Using PW91 in GPAW 26.7.0, we searched for the pressure at which GaB2PN2 (P3m1) has a minimum direct gap of 1.643 eV, within 0.010 eV. The crystal structures had been relaxed beforehand with LDA. Only 0, 5, 10 and 15 GPa are available as settings for the runs.

At 0 GPa, the result is 1.373 eV. The first run, at one end of the range of settings, gave a value below the target. All remaining settings lay on one side of it. We therefore ran 10 GPa next, which gave 1.562 eV.

From a straight line through the last two results, the target lies at about 14.3 GPa. At 15 GPa, the closest setting, the value is 1.637 eV. The result is close enough to 1.643 eV, so no further runs were needed.